Searching crystals that contain bismuth for a given effective electron mass

To find a crystal with an effective electron mass of 0.274 mₑ, within 0.010 mₑ, candidates from a set of 13 crystals that contain bismuth are calculated one by one. The calculations use r2SCAN+D3(BJ) in VASP. Previous calculations provide the band gap of each candidate. They are summarised in the table below.

| candidate | structure | band gap (eV) |
|---|---|---|
| Bi6Te3Se4S2 | P-1 | 1.17 |
| Bi2Sb4Te9 | Cm | 0.42 |
| Bi4Sb2Te9 | C2/m | 0.59 |
| BiSb5Te3Se4S2 | P1 | 0.73 |
| CuBiSCl2 | Cmcm | 0.80 |
| InBi3S6 | R3m | 1.19 |
| Y2Bi2Te3Se3 | Cm | 1.27 |
| ScBiSb2Te6 | R3m | 0.70 |
| Bi2Se3 | R-3m | 0.62 |
| CuBiTeCl2 | Cmcm | 1.35 |
| BiSbTe2Se | R3m | 0.35 |
| LaAl2BiO6 | P4_2/mcm | 3.41 |
| BiSeCl | Pnma | 1.97 |

The choice of candidates is guided by earlier results for crystals that contain bismuth. In these, a larger band gap has mostly come with a larger effective electron mass. For the first candidate, InBi3S6, the calculation gives 0.236 mₑ. That is below the target. The next candidate therefore has a larger band gap: Y2Bi2Te3Se3, at 1.27 eV, which gives 0.268 mₑ. With this result the search is complete. It took two runs in total.